The aim was a volume per atom of 28.1 Å³ for GaIn3Se2S2 (P3m1), within 0.1 Å³, by adjusting the biaxial strain in the (0001) plane. All runs were PET-MAD-S 1.6+D3(BJ) calculations in UPET. The set-up only allows runs at 0, +1.5, +3 and +4.5 %, so I can't check any intermediate values.

The first run, at 0 %, gave 26.5 Å³. Because stretching a crystal usually gives it more volume, a value that is too low tells you which side of the range to search. I therefore went to +3 % and got 27.6 Å³. A straight line through the last two runs reaches the target at about +4.4 %. The nearest available setting is +4.5 %, which gave 28.1 Å³. That falls within the tolerance, so no further runs were needed.